Problem: which of 13 crystals of space group Cm has a band gap of 4.052 eV, within 0.200 eV? The band gap is calculated with HSE03 in the unnamed code, one candidate at a time. The geometries come from an earlier relaxation with PBE. The candidates, with their known mean atomic mass:

<table>
<tr><th>candidate</th><th>mean atomic mass (u)</th></tr>
<tr><td>YSc2In3N6</td><td>50.61</td></tr>
<tr><td>ZnBe3TeSe2S</td><td>51.25</td></tr>
<tr><td>ZnSiO3</td><td>28.29</td></tr>
<tr><td>SiGe3</td><td>61.49</td></tr>
<tr><td>Ga2In3As3N2</td><td>73.67</td></tr>
<tr><td>Si5Ge3</td><td>44.79</td></tr>
<tr><td>Ge3C</td><td>57.48</td></tr>
<tr><td>AlGa3O6</td><td>33.21</td></tr>
<tr><td>GaInO3</td><td>46.51</td></tr>
<tr><td>AlGa3In3BN8</td><td>43.97</td></tr>
<tr><td>Ga3In3B2N8</td><td>42.96</td></tr>
<tr><td>Al2Ga3In3N8</td><td>44.98</td></tr>
<tr><td>ScGa3O6</td><td>35.01</td></tr>
</table>

For crystals of space group Cm, earlier results indicate that the band gap is mostly smaller where the mean atomic mass is higher. The choice of candidates follows this trend.

The first candidate is AlGa3In3BN8. Its band gap comes out at 1.486 eV. Too low. Next is a crystal with a lower mean atomic mass, namely AlGa3O6 (33.21 u), which gives 4.070 eV. The tolerance is met, and the search ends with this crystal.